## Finding the biaxial strain in the (0001) plane at which Zr2Hf2C3N (R-3m) reaches a wanted mean nearest-neighbour distance

We look for the biaxial strain in the (0001) plane at which Zr2Hf2C3N (R-3m) has a mean nearest-neighbour distance of 2.2711 Å (to within 0.0010 Å), using PBEsol in VASP. Runs can be performed at -1, -0.5, 0, +0.5 and +1 %, but not at any intermediate setting.

We start at 0 %, which gives 2.2784 Å.

The value we have is too high, and stretching a crystal usually moves its atoms apart. This places the next run at -1 %, which returns 2.2678 Å.

A straight line through the last two runs reaches the target at about -0.69 %. The nearest available setting, -0.5 %, gives 2.2730 Å.

The target of 2.2711 Å lies between the results for -1 % and -0.5 %, which are neighbouring settings, but neither is within the tolerance. The closest is -0.5 %, with 2.2730 Å. A straight line between the two results reaches the target at about -0.68 %.

All the runs described above appear in the following table, in the order in which they were made.

| strain (%) | mean nearest-neighbour distance (Å) |
|---|---|
| 0 | 2.2784 |
| -1 | 2.2678 |
| -0.5 | 2.2730 |